**Screening crystals of three elements for a target minimum direct gap**

One candidate at a time, the minimum direct gap of 14 crystals of three elements is calculated with r2SCAN+SOC in the unnamed code until one lies within 0.10 eV of 0.42 eV. Before these calculations, all structures were relaxed with PBEsol.

The following table gives the mean atomic mass of each candidate, which is already known.

| candidate | mean atomic mass (u) |
|---|---|
| Ga3In2N5 (R3m) | 51 |
| Ce3ZrO8 (C2/c) | 53 |
| HfSi3C4 (P3m1) | 39 |
| CsPbI3 (cubic perovskite) | 144 |
| ZnCdSe2 (R3m) | 84 |
| Sc3InN4 (C2/m) | 38 |
| ZrSiC2 (P3m1) | 36 |
| Ga3InN4 (C2/m) | 48 |
| Zr2Pb3Se7 (I4/mmm) | 113 |
| ZnSiO3 (R-3) | 28 |
| Lu3InN4 (C2/m) | 87 |
| CdPbSe2 (P3m1) | 119 |
| Li7BiO6 (R3) | 25 |
| CaMg2Sb2 (P-3m1) | 66 |

Among crystals of three elements, a higher mean atomic mass has mostly gone with a smaller minimum direct gap in earlier results. The choice of candidates follows this trend.

For Ga3InN4, the first candidate, the minimum direct gap comes out as 1.47 eV.

This is too high, so a crystal with a higher mean atomic mass is next: ZnCdSe2, with 84 u. It gives 1.13 eV.

Since the result is above the target, the next candidate has a higher mean atomic mass. The choice is Zr2Pb3Se7 (113 u), which gives 0.37 eV.

Here the search stops, since this crystal meets the target within the tolerance.